Here we search 13 crystals of space group I-4 for a band gap of 1.99 eV within 0.20 eV. We run HSE06@PBE calculations in GPAW 26.7.0, one candidate after the other. Keep in mind that the structures were not relaxed with the same method: the relaxation was done with PBE.

We do know one thing in advance: the mean atomic mass of each candidate, listed below.

| candidate | mean atomic mass (u) |
|---|---|
| Li2CdSiSe4 | 58.8 |
| Ga5AsP4 | 54.7 |
| Li2CdSiTe4 | 83.1 |
| LuTaSi2O8 | 45.0 |
| WMoPb2O8 | 68.5 |
| ZnIn2Te4 | 115.1 |
| SiGe4SnN8 | 39.2 |
| GaInCdSe4 | 87.5 |
| AlIn4P5 | 64.1 |
| GaAuGeSe4 | 93.6 |
| Li2CdSiS4 | 35.3 |
| ZnGa2Se4 | 74.4 |
| Ca2WMoO8 | 40.7 |

Among crystals of space group I-4, a higher mean atomic mass has mostly gone with a smaller band gap in earlier results. This tells us where to look first.

The search starts at SiGe4SnN8, and the band gap we obtain is 2.74 eV. Since we are above the target, we move to a higher mean atomic mass. The candidate is LuTaSi2O8 (45.0 u), and it gives 5.37 eV. Here the rule of thumb fails: LuTaSi2O8 takes us further from the target. The mean atomic mass alone does not decide the result, but we continue. To bring the result down, we pick a crystal with a higher mean atomic mass, namely GaAuGeSe4 at 93.6 u. The calculation gives 1.25 eV. From the last two results, a straight line suggests a mean atomic mass of roughly 84.9 u. Among the candidates still open, Li2CdSiTe4 is closest with 83.1 u. It gives 2.34 eV. Drawing a straight line through the two latest results, we expect the target at a mean atomic mass of about 86.5 u. We take GaInCdSe4, at 87.5 u, and obtain 1.81 eV. This crystal meets the target of 1.99 eV within the tolerance, so it is the one we were looking for. The search took five runs.